I ask at which strain along [1-100] under uniaxial stress the volume per atom of Ba2TlPCl2 (P-6m2) reaches 33.304 Å³, within 0.010 Å³, and answer this with PBEsol calculations in GPAW 26.7.0. The settings available to me were -2.25, -1.5, -0.75 and 0 %, and I have no results in between.

I start at 0 % and obtain 33.478 Å³. At this point my result was too high. It is known that stretching a crystal usually gives it more volume, so the next setting I chose was −0.75 %, and it yielded 33.393 Å³. Following a straight line through the last two runs, the target should lie near −1.54 %. The nearest available setting, −1.5 %, gives 33.310 Å³. The result agrees with 33.304 Å³ within the tolerance, which concluded the search. In total I made three runs.